## A worked search: elastic constant C13 across crystals that contain germanium

Which of 14 crystals that contain germanium has an elastic constant C13 of 30 GPa, to within 4 GPa? We calculate the elastic constant C13 for one candidate at a time, using PET-OMat-S in UPET.

From earlier calculations we already know the formation energy of each candidate:

| candidate | formation energy (eV/atom) |
|---|---|
| LiAlGe (P4/nmm) | -0.250 |
| Ge2Sn5C3 (R3m) | 0.635 |
| Si4GeSn (P3m1) | 0.096 |
| CdGeSbN (P3m1) | 0.252 |
| Mn6ZnGeC2 (P4/mmm) | -0.126 |
| Al2PdGe2 (P-3m1) | -0.136 |
| Co2NiGe6 (P-3m1) | -0.155 |
| Co6Pt2SiGe3 (P3m1) | -0.185 |
| VW2Si5Ge (I4mm) | -0.299 |
| ZnGeP2 (I-42d) | -0.226 |
| TaIrRuGe (P4mm) | -0.336 |
| MnCo2CuGe2 (P-3m1) | -0.118 |
| Mn2CoRuGe2 (P-6m2) | -0.155 |
| SiGe2Sn3C2 (P3m1) | 0.502 |

In earlier results for crystals that contain germanium, the formation energy and the elastic constant C13 mostly move in opposite directions, with a higher formation energy going with a lower elastic constant C13. This tells us which candidate to pick. The search starts with VW2Si5Ge, for which we obtain 94 GPa. The result is above the target, so the next candidate should have a higher formation energy. We choose Si4GeSn, with 0.096 eV/atom, and get 32 GPa. This is close enough, so this crystal is our answer after two runs.